This brief seeks the share of P replaced by As that brings the Poisson's ratio of Ca2PI (R-3m) to 0.240 within 0.001, using PET-OMAD-S in UPET. Only the following settings can be calculated: 0, 33.3, 66.7 and 100 %.

First run: 0.238 at 33.3 %.

The value is too low. With only one run the direction is unknown, so a second run follows at 0 %, giving 0.241.

That meets the target of 0.240 within the tolerance, and the search stops after two runs.